### Finding the pressure that gives Ti8Mo4CN3 (P-3m1) a target mean nearest-neighbour distance

We want the mean nearest-neighbour distance of Ti8Mo4CN3 (P-3m1) to come to 2.2601 Å, give or take 0.0020 Å, and we look for the pressure that does this. Each run is a MACE-MPA-0 calculation in MACE. Keep in mind that runs are possible only at 0, 4, 8, 12 and 16 GPa.

We start at 0 GPa and obtain 2.2739 Å. The current value is too high, and since pressure usually brings the atoms closer together, we choose 4 GPa for the next run. It yields 2.2606 Å. This is close enough to 2.2601 Å, so the search is complete after two runs.